At what share of Si replaced by Sn does the shear modulus of Si2GeN4 (R3m) come to 124.3 GPa, within 4.0 GPa? To answer this, we ran calculations with PET-OMat-S in UPET 0.3.1 at a sequence of settings. Our runs are restricted to 25, 50, 75 and 100 %, which means any answer must come from among these points.

We began at 100 % and obtained 107.1 GPa. Since the first result was too low and had come from a setting at the edge of the range, every remaining candidate lay on a single side of it. The search moved to 75 %, and this run gave 123.6 GPa. That is close enough to the target of 124.3 GPa, and no further runs were needed.